**Matching a desired defect formation energy across point defects in crystals that contain bismuth**

The aim was to identify, among 11 point defects in crystals that contain bismuth, a crystal whose defect formation energy is 1.633 eV to within 0.100 eV, with each candidate calculated in turn by PBE+D3(BJ) in VASP.

Earlier calculations provide the maximum shift of a host atom for every candidate, as summarized below.

\begin{tabular}{lrrr}
\hline
candidate & crystal structure & defect & max. shift of a host atom (Å) \\
\hline
Bi3SbTe6 & R3m & Bi-on-Te antisite (site 4 of 6), cell of 30 atoms & 0.074 \\
Bi2Sb2Te5Se & R3m & Se-on-Bi antisite (site 2 of 2), cell of 30 atoms & 0.278 \\
MnBi2Te4 & R-3m & Te vacancy (next to 3 Bi), cell of 27 atoms & 0.216 \\
InBi2SbTe6 & R3m & Te vacancy (site 1 of 6), cell of 29 atoms & 0.298 \\
CuBiSCl2 & Cmcm & S vacancy, cell of 29 atoms & 0.880 \\
BiTeI & P3m1 & I-on-Te antisite, cell of 27 atoms & 0.118 \\
BiSbTe2Se & R3m & Bi-on-Sb antisite, cell of 35 atoms & 0.076 \\
Bi5SbTe8Se & Cm & Se-on-Te antisite (site 6 of 8), cell of 30 atoms & 0.059 \\
Bi3Sb3Te8Se & Cm & Se-on-Te antisite (site 1 of 8), cell of 30 atoms & 0.061 \\
BiSb3Te4Se2 & Pm & Bi-on-Sb antisite (site 1 of 3), cell of 30 atoms & 0.100 \\
BiSBr & Pnma & S-on-Br antisite, cell of 24 atoms & 0.099 \\
\hline
\end{tabular}

Earlier results for point defects in crystals that contain bismuth show that those with a larger maximum shift of a host atom mostly have a higher defect formation energy. This guides the choice among the candidates.

1. For the first candidate, the Se-on-Te antisite in Bi3Sb3Te8Se, the calculation gives -0.173 eV.
2. Being too low, this led us to a candidate with a larger maximum shift of a host atom, namely the Te vacancy in InBi2SbTe6 (0.298 Å), for which the calculation gives 1.529 eV.
3. The value lies below the target, and the next candidate, the S vacancy in CuBiSCl2, has a larger maximum shift of a host atom of 0.880 Å. It yields 2.828 eV.

The search therefore concludes without finding a suitable crystal. According to the guiding rule and the values obtained so far, the maximum shift of a host atom of the wanted crystal should lie between 0.298 Å and 0.880 Å, but every untried candidate lies outside this window. The nearest value, 1.529 eV, was found for the Te vacancy in InBi2SbTe6.